In this exercise, the biaxial strain in the (001) plane is varied until the volume per atom of PdTe (rock salt) lies within 0.03 Å³ of 23.11 Å³. The volume per atom is calculated with optB88-vdW in CP2K. Runs can only be set up at the following settings: 0, +0.5, +1 and +1.5 %.

At 0 %, the first run gives 22.77 Å³.

So far the result is too low, and it is known that stretching a crystal usually gives it more volume. The search therefore continues with +1 % and obtains 23.13 Å³.

With this, the result is within the tolerance and we stop after two runs.

Between the runs, an interpolation puts the exact value of 23.11 Å³ at about +0.944 %.